The search covered 11 films that contain tellurium, and the aim was an ionisation energy of 4.56 eV, within 0.04 eV. The ionisation energy was obtained for each candidate in turn with PBEsol in CP2K. All structures used here had first been relaxed with PBE. Values of the band gap, known for each candidate from earlier work, are given in the table below.

| candidate | crystal structure | film | band gap (eV) |
|---|---|---|---|
| TeSe(100) | C2 | 22.0 Å | 0.59 |
| Cd5Te4Se(010) | R3m | 4.6 Å | 1.98 |
| AlCuTe2(11-20) | R-3m | 8.0 Å | 1.82 |
| LiInTe2(110) | I-42d | 6.9 Å | 1.60 |
| Al2TeC(11-20) | R3m | 11.0 Å | 0.55 |
| Sc2GeTe3Se(010) | Imm2 | 5.9 Å | 0.45 |
| Sc2GeTe4(100) | I-4m2 | 5.9 Å | 0.75 |
| CdHgTeS(11-20) | P3m1 | 4.5 Å | 1.88 |
| Cd6Te5Se(10-10) | P31m | 6.9 Å | 1.67 |
| HgCdTe2(11-20) | R3m | 4.7 Å | 1.58 |
| CdPbTe2(10-10) | R-3m | 6.5 Å | 0.54 |

The selection was guided by earlier results for films that contain tellurium, in which the ionisation energy was mostly higher where the band gap was larger.

For HgCdTe2(11-20), the first candidate, the ionisation energy was 5.18 eV.

The result exceeded the target, and a candidate with a smaller band gap was chosen, CdPbTe2(10-10) at 0.54 eV. This gave 4.75 eV.

Since the result was too high, the search moved to Sc2GeTe3Se(010), a crystal with a smaller band gap of 0.45 eV. Its value was 4.58 eV.

The crystal examined last was accordingly the one being looked for.